Searching crystals with the antifluorite structure for a wanted maximum zone-centre phonon frequency without LO shift

We look for a crystal with a maximum zone-centre phonon frequency without LO shift of 103 cm⁻¹, within 8 cm⁻¹. There are 8 crystals with the antifluorite structure to choose from. Each candidate is calculated on its own, with PBE in GPAW.

Here is the volume per atom for each candidate, taken from earlier calculations.

| candidate | volume per atom (Å³) |
|---|---|
| Cu2Te | 19.6 |
| Ru2P | 14.2 |
| Ag2Se | 22.3 |
| Hg2Pt | 23.1 |
| V2Ni | 14.6 |
| Ir2P | 14.5 |
| V2Co | 14.3 |
| Mg2Si | 21.4 |

Earlier results for crystals with the antifluorite structure show a pattern. Those with a larger volume per atom mostly have a lower maximum zone-centre phonon frequency without LO shift. This guides our choice. We start with V2Ni. Its maximum zone-centre phonon frequency without LO shift comes out as 228 cm⁻¹. The result is too high, so we go to a larger volume per atom. The next candidate is Cu2Te (volume per atom 19.6 Å³). We get 104 cm⁻¹. This matches the target of 103 cm⁻¹. The search ends here.